The task is to find, among 13 crystals of space group R-3m that contain carbon, a crystal whose product of resistivity and mean free path is 17.66 ×10⁻¹⁶ Ω m² within 0.50 ×10⁻¹⁶ Ω m². Each candidate is calculated in turn with r2SCAN, using the unnamed code.

The volume per atom of every candidate is already known from earlier calculations. The table lists these values.

```
candidate  volume per atom (Å³)
Hf2AlC                   16.523
Hf2C                     16.343
TiVC2                     9.466
TiAlC2                    9.931
ZrNbC2                   12.077
Ti2C                     13.190
ZrAlC2                   11.505
Ti2GaC                   13.590
TaNbC2                   11.185
Hf2InC                   17.567
Ti2CN                     9.795
ZrHfC2                   12.779
ZrVC2                    10.889
```

Earlier results for crystals of space group R-3m that contain carbon show that those with a larger volume per atom mostly have a larger product of resistivity and mean free path. This guides the choice of the next candidate.

Starting with Ti2C, the product of resistivity and mean free path comes out as 12.06 ×10⁻¹⁶ Ω m².

This is too low, so the next candidate has a larger volume per atom: Hf2C, at 16.343 Å³. It gives 12.23 ×10⁻¹⁶ Ω m².

Too low, so we move to a larger volume per atom. For Hf2InC, with 17.567 Å³, the result is 20.07 ×10⁻¹⁶ Ω m².

A straight line through the last two points reaches the target at a volume per atom near 17.191 Å³. Closest among the rest is Hf2AlC, with 16.523 Å³, giving 18.70 ×10⁻¹⁶ Ω m².

Outcome of the search: no crystal found. The guiding rule, applied to the data collected, narrows the volume per atom of the wanted crystal to the range from 16.343 Å³ to 16.523 Å³. No candidate left untried has a volume per atom inside it. Closest so far: Hf2AlC, at 18.70 ×10⁻¹⁶ Ω m².